Calculations with r2SCAN in the unnamed code were used to find at which biaxial strain in the (100) plane the maximum zone-centre phonon frequency without LO shift of GeSnO4 (P2/c) came to 802.8 cm⁻¹, within 2.0 cm⁻¹. Only the settings -3.6, -2.4, -1.2 and 0 % were open to calculation.

The run at 0 % came first and gave 790.7 cm⁻¹.

The value from the first run was too low, and that run had already used a setting at the limit of the range. This left settings on one side only. The run with -1.2 % gave 803.1 cm⁻¹. With this value inside the tolerance, the search was complete after two runs.